Using PBEsol in VASP 6.6.1, we went through 10 crystals of space group I422 that contain tellurium one candidate at a time, looking for one with a formation energy of −0.1971 eV/atom, within 0.0300 eV/atom.

We start from the volume per atom values of the candidates, which earlier calculations have already provided.

```
candidate	volume per atom (Å³)
NaCuB2Te4	21.36
BaAl2Te4	33.98
NaAgB2Te4	22.39
KNaAl2Te4	29.64
Al3GaTe4	26.42
Al2PbTe4	30.97
NaAuB2Te4	22.16
GaIn3Te4	29.40
NaGa2TlTe4	28.48
AlGaIn2Te4	27.87
```

In earlier results for crystals of space group I422 that contain tellurium, candidates with a larger volume per atom mostly had a lower formation energy, so we let the volume per atom steer the search.

The first candidate is NaCuB2Te4, with a formation energy of 0.2055 eV/atom.

To bring the result down, we pick a crystal with a larger volume per atom, namely Al3GaTe4 (26.42 Å³), and obtain −0.2072 eV/atom.

The result falls within the tolerance, so this is the crystal the search was after.